A search among films that contain cobalt for a wanted net spin moment per atom

The task is to find, among 11 films that contain cobalt, one whose net spin moment per atom equals 2.06 μB within 0.06 μB. Calculations with RPBE in VASP 6.6.1 are done one candidate at a time. The structures used here come from an earlier relaxation with PBEsol. The table below gives the density of states near the Fermi level of each candidate, taken from earlier calculations.

```
candidate,crystal structure,film,DOS within 0.2 eV of the Fermi level (states/eV per atom)
CoAu(111),–,"8 Å, Au at the surface",0.4
FeCo(111),–,"8 Å, Fe at the surface",1.2
FeCo2Ni2(100),C2/m,14.2 Å,1.1
CoPd(111),–,"8 Å, Pd at the surface",0.9
CoCu(11-20),WC type,8.6 Å,1.0
CoCu3(110),P4/mmm,7.0 Å,0.7
InFeCo2(110),Heusler,8.3 Å,0.8
CoNiPd2(110),Pmm2,10.6 Å,1.2
Co2Cu2Ag(001),C2/m,4.3 Å,0.9
CoCu2(110),I4/mmm,8.7 Å,0.8
MnFe2Co(110),P4mm,7.9 Å,1.2
```

Earlier results for films that contain cobalt show a pattern. Those with a higher density of states near the Fermi level mostly have a larger net spin moment per atom. This guides the choice of candidates.

First, CoCu3(110) is calculated. Its net spin moment per atom is 0.43 μB. Too low. We move to a higher density of states near the Fermi level and select FeCo(111), with 1.2 states/eV per atom. There the value is 2.06 μB. With this result the target is met. The search ends here.